**Finding the biaxial strain in the (0001) plane at which GaBP2 (P3m1) reaches a target elastic constant C13**

To locate the biaxial strain in the (0001) plane at which GaBP2 (P3m1) attains an elastic constant C13 of 34 GPa within 1 GPa, we performed PBEsol calculations in Quantum ESPRESSO 7.5 at several settings. Within the present set of calculations, the setting can take only the values -2, -1, 0, +1 and +2 %, and values in between are not accessible.

The search opens with a run at 0 %, which gives 41 GPa. Because the value is too high and the direction of the change is not yet known, a second calculation is carried out at +1 %, giving 38 GPa.

Drawing a straight line through the two most recent results, we estimate that the target is reached near +2.3 %. We therefore run at +2 %, the closest available setting, and obtain 34 GPa. The search thus ends at +2 %, where the value of 34 GPa agrees with the target within the tolerance. It took three runs.

The complete sequence of runs, from the first to the last, is given in the following table.

```
strain (%)	C13 (GPa)
0	41
1	38
2	34
```